The aim of this part of the work was to locate the biaxial strain in the (001) plane for which the volume per atom of ZnPbP2 (I-42d) equals 23.72 Å³ within a tolerance of 0.04 Å³. The calculations were carried out with HISS in the unnamed code. Since runs are possible only at 0, +1, +2 and +3 %, the answer is restricted to these values.

The search started from 0 %, which gives a value of 23.47 Å³. It is known that stretching a crystal usually gives it more volume. As the current result was too low, this pointed to +1 % as the next setting, and the run there gave 23.72 Å³. This value lies within the tolerance, so the search was complete after two runs.